## Screening of crystals of space group Pmmm for maximum atomic spin moment

Calculations with LDA (VWN) in FLEUR are used to search 9 crystals of space group Pmmm for a maximum atomic spin moment of 3.103 μB, within 0.060 μB. One candidate is calculated at a time. Structural relaxation was carried out in advance with PBE, not with the method used for the values reported here.

The following table summarises the density of states near the Fermi level of the candidates, taken from earlier calculations.

| candidate | DOS within 0.2 eV of the Fermi level (states/eV per atom) |
|---|---|
| FeNiPtRe | 1.4 |
| MnFe2Co | 2.0 |
| FeCoNiPt | 0.8 |
| CoPdPtRu | 1.6 |
| FeNiPdPt | 0.9 |
| CoAgPdPt | 1.6 |
| CoNiPdPt | 1.5 |
| MnCoPdPt | 1.3 |
| CoNi2Cu3 | 0.9 |

The selection relies on a trend seen in earlier results for crystals of space group Pmmm: those with a higher density of states near the Fermi level mostly have a smaller maximum atomic spin moment.

For CoPdPtRu, the first candidate, the calculated maximum atomic spin moment is 1.652 μB.

To raise the result, the next crystal has a lower density of states near the Fermi level: FeNiPdPt, at 0.9 states/eV per atom. Its calculation gives 3.121 μB.

This crystal matches the target of 3.103 μB within the tolerance. The search ends after two runs.